**Selecting from crystals of space group Pmmm on the basis of longitudinal speed of sound**

The aim is to identify, from 13 crystals of space group Pmmm, a crystal whose longitudinal speed of sound equals 8.28 km/s with a tolerance of 0.10 km/s. Candidates are calculated one after another with MACE-MPA-0 in MACE. Known values of the mean atomic mass for all candidates are summarised as follows.

| candidate | mean atomic mass (u) |
|---|---|
| BaSrTiNbO6 | 46.2 |
| TiSi2SnO8 | 29.2 |
| MnFe3Ni5Pt3 | 91.8 |
| TiNb3O8 | 37.9 |
| TiVO4 | 27.1 |
| TaNbAl12Mo2 | 49.3 |
| ReW6Mo | 173.2 |
| Al6Cu5Ir | 56.0 |
| KMgHBr2 | 44.8 |
| TaCoIrRu | 133.3 |
| ScTaGa2 | 91.3 |
| MnFe2Ni7Pt2 | 80.6 |
| MnFe2Ni2Pt3 | 108.7 |

The choice of candidates is guided by the observation, from earlier results for crystals of space group Pmmm, that a higher mean atomic mass tends to coincide with a lower longitudinal speed of sound.

We begin with ScTaGa2, for which the longitudinal speed of sound is 4.79 km/s. Since the result lies below the target, the next candidate should have a lower mean atomic mass. The choice is TiVO4 (27.1 u), giving 8.33 km/s. The target is reproduced within the tolerance, and this crystal is accordingly selected.